## A search among films that contain barium for a given band gap

We look for a crystal among 10 films that contain barium whose band gap is 3.99 eV, to within 0.06 eV. Each candidate is calculated in turn with PBEsol, using Quantum ESPRESSO.

The following table lists the mean nearest-neighbour distance of each candidate, taken from earlier calculations.

```
candidate      crystal structure    film  mean nearest-neighbour distance (Å)
BaMoS3(10-10)           P6_3/mmc  17.3 Å                                2.580
BaS(110)               rock salt  20.2 Å                                3.096
BaCo2As2(101)             I4/mmm   3.7 Å                                2.465
Ba2MgSO6(110)              Fm-3m   8.2 Å                                1.942
BaCr2As2(101)             I4/mmm  11.5 Å                                2.586
BaHgPb(001)                 C2/m   6.1 Å                                3.191
BaSrNF(11-20)                R3m   3.8 Å                                2.385
BaPbO3(100)               I4/mcm   6.0 Å                                2.196
BaCO3(100)                  C2/m  13.5 Å                                1.561
BaPb3(0001)                 R-3m  14.3 Å                                3.365
```

The choice of candidates is guided by earlier results for films that contain barium, in which a larger mean nearest-neighbour distance mostly came with a smaller band gap.

The first candidate is BaPb3(0001), and its band gap comes out as 0.00 eV.

The result lies below the target. We therefore move to a smaller mean nearest-neighbour distance and calculate BaCO3(100) (1.561 Å), which yields 3.95 eV.

The search is complete after two runs, with this crystal as the result.